## Searching crystals of space group I-4m2 that contain nitrogen for a target effective hole mass

For 11 crystals of space group I-4m2 that contain nitrogen, an effective hole mass of 1.03 mₑ is sought, within 0.03 mₑ. One candidate at a time is calculated, using PBEsol in the unnamed plane-wave code.

The minimum direct gap of each candidate is known from earlier calculations. The values are listed below.

| candidate | minimum direct gap (eV) |
|---|---|
| Ga2InN3 | 0.65 |
| Ga3In2N5 | 0.50 |
| Sc2AlGa2N5 | 2.19 |
| La3Si2N3O4 | 1.78 |
| Y2AlGa2N5 | 1.29 |
| AlGa2In2N5 | 0.83 |
| AlGa2N3 | 2.38 |
| YAl2InN4 | 1.12 |
| La3Ti2N3O4 | 0.94 |
| La3Ge2N3O4 | 1.20 |
| YSc2InN4 | 0.68 |

Earlier results for crystals of space group I-4m2 that contain nitrogen show that those with a larger minimum direct gap mostly have a larger effective hole mass. This is used to guide the choice.

The first choice is AlGa2In2N5, with a result of 0.26 mₑ.

The value is too low. The next candidate, Y2AlGa2N5, has a larger minimum direct gap (1.29 eV). For it, 2.68 mₑ is obtained.

A straight line through the last two results puts the target at a minimum direct gap of about 0.98 eV. Of the crystals left, La3Ti2N3O4 comes nearest, with 0.94 eV. It gives 0.57 mₑ.

The last two results are joined by a straight line. It meets the target near a minimum direct gap of 1.02 eV. So YAl2InN4 is taken, at 1.12 eV, and gives 0.36 mₑ.

The rule of thumb fails for YAl2InN4. Its result lies further from the target. The minimum direct gap alone is not enough. The search proceeds. Since the value is too low, La3Ge2N3O4 follows. Its minimum direct gap of 1.20 eV is larger. The calculation gives 1.06 mₑ.

This is the crystal that was looked for, and the search ends.